At which biaxial strain in the (010) plane does the density of ZrTaC2 (Pmm2) come to 9.85 g/cm³, within 0.01 g/cm³? This is answered with calculations in VASP 6.6.1, using PBE. We can run calculations at the following settings only: -1, -0.5, 0, +0.5 and +1 %.

The first run is at 0 %. It gives 9.78 g/cm³.

The last value was too low. It is known that stretching a crystal usually lowers its density. We therefore try -0.5 %. With this setting the result is 9.85 g/cm³.

That meets the target of 9.85 g/cm³. No further runs are needed.